Finding the biaxial strain in the (001) plane that gives Sn4Pb2Te3Se3 (P2/m) the right density

The aim here is to find the biaxial strain in the (001) plane at which the density of Sn4Pb2Te3Se3 (P2/m) reaches 6.851 g/cm³, within 0.010 g/cm³. Calculations with PET-MAD-S 1.6 in UPET 0.3.1 provide the answer. Runs are available at -3.6, -2.4, -1.2 and 0 % and at no other settings.

The search begins at −3.6 %, where the result is 7.010 g/cm³. So far the result is too high. Physics offers a guide here: stretching a crystal usually lowers its density. Following that hint, the next run uses −2.4 % and yields 6.929 g/cm³. On a linear estimate, the target lies at about −1.2 %. The nearest setting that can be used is −1.2 %, and it gives 6.852 g/cm³. With that, the target of 6.851 g/cm³ is met within the tolerance, and three runs turned out to be enough.